### Setting the lattice parameter c of Ga3As2P (Imm2) through the share of Ga replaced by In

The task is to find the share of Ga replaced by In at which Ga3As2P (Imm2) has a lattice parameter c of 5.83 Å, within 0.02 Å. I use PET-OMat-S calculations in UPET for it. The available runs cover 0, 33.3, 66.7 and 100 %, with nothing in between.

I start at 100 % and get 6.11 Å. The first run was made at an extreme of the available settings, and the value obtained was too high. Only the settings on one side therefore remain, and 33.3 % is taken next. It gives 5.83 Å. At 33.3 % I get 5.83 Å, which is within range of 5.83 Å. That takes two runs.